### A scan over the biaxial strain in the (001) plane to reach a wanted in-plane stress for MgW (Cmmm)

For MgW (Cmmm), we look for the biaxial strain in the (001) plane at which the in-plane stress comes to 6.100 GPa within 0.600 GPa. All runs use PET-OMAD-S and are done in UPET 0.3.1. Runs can be done at -1.5, -0.75, +0.75 and +1.5 %, but not at any setting in between or beyond.

The search begins at -0.75 %, with a result of -3.370 GPa. Physics helps here: more stretching needs more tensile stress. As the current value is too low, we move to +0.75 %. The result is 2.978 GPa. A linear estimate from the last two runs points to about +1.49 %. We use +1.5 %, the nearest setting we can run, and obtain 5.774 GPa. That meets the target of 6.100 GPa. The search is complete after three runs.